Selecting from crystals of space group P3m1 by estimated Vickers hardness

The target is an estimated Vickers hardness of 8 GPa, with a tolerance of 1 GPa. We compute candidates from 10 crystals of space group P3m1 one after the other, using r2SCAN in the unnamed code.

The table below lists the volume per atom of each candidate from earlier calculations.

```
candidate,volume per atom (Å³)
AlGa3In2Sb6,31.08
Al2InSbAs2,26.69
Al2SbAs,26.07
AlGa2In3N6,13.28
SiC7,6.81
AlGa2In3As6,25.61
Al2InAs2P,23.80
Ga3As2P,21.89
AlGaBAs3,19.80
Al3SbAs2,24.99
```

Among crystals of space group P3m1, a larger volume per atom has mostly gone together with a lower estimated Vickers hardness in earlier results, and the search makes use of this.

Candidate one is Al2InAs2P, which yields 6 GPa. The result lies below the target. We move to a smaller volume per atom and choose Ga3As2P (21.89 Å³), which yields 8 GPa. The result lies within the tolerance. We take this crystal as the answer and end the search.